Tuning the volume per atom of AlGaSe3 (C2/m) through the pressure

The question here is which pressure brings the volume per atom of AlGaSe3 (C2/m) to 22.845 Å³ within 0.040 Å³, and we address it with PBE in VASP. Because the runs could be performed only at 0, 0.5, 1 and 2 GPa, the search for the wanted value is restricted to these settings.

Starting at 2 GPa, the calculation returns 22.299 Å³.

The value so far was too low. Because pressure lowers the volume per atom, the next run used 0.5 GPa, which gave 22.853 Å³. This meets the target of 22.845 Å³ within the tolerance, and the search stops.